Dependence of the c-axis product of resistivity and mean free path of NbGa3 (I4/mmm) on the biaxial strain in the (001) plane and search for a target value

The question addressed here is which biaxial strain in the (001) plane yields a c-axis product of resistivity and mean free path of 33.2 ×10⁻¹⁶ Ω m² for NbGa3 (I4/mmm), within 0.2 ×10⁻¹⁶ Ω m². It is answered by PBEsol calculations in GPAW. Only the settings -1.5, -0.75, 0, +0.75 and +1.5 % could be sampled in the runs.

The initial run is performed at 0 % and gives 35.0 ×10⁻¹⁶ Ω m².
This value is too high. Since a single run does not show in which direction the setting must be changed, a second calculation is performed at -1.5 %, which gives 33.1 ×10⁻¹⁶ Ω m².
The target value, 33.2 ×10⁻¹⁶ Ω m², is thus reached within the tolerance, and the search was stopped.